Here we search for the biaxial strain in the (0001) plane at which the density of NiPtRu2 (P3m1) equals 14.177 g/cm³ to within 0.020 g/cm³, using r2SCAN in VASP 6.6.1. The settings we can compute are limited to -1.5, -1, -0.5 and 0 %.

The starting point is 0 %, with a result of 14.123 g/cm³. With the value too low at this point, the physics helps: stretching a crystal usually lowers its density. Following that, the next setting is -1 %, which gave 14.291 g/cm³. The linear estimate from the last two runs is about -0.32 %. The nearest setting we can use is -0.5 %, and it gives 14.207 g/cm³. No available setting meets the target. The neighbouring settings -0.5 % and 0 % bracket 14.177 g/cm³, yet both miss the tolerance. Of the two, -0.5 % comes closest at 14.207 g/cm³, and linear interpolation puts the target at about -0.32 %.

For reference, here are all the runs described above, in the order we made them.

| strain (%) | density (g/cm³) |
|---|---|
| 0 | 14.123 |
| -1 | 14.291 |
| -0.5 | 14.207 |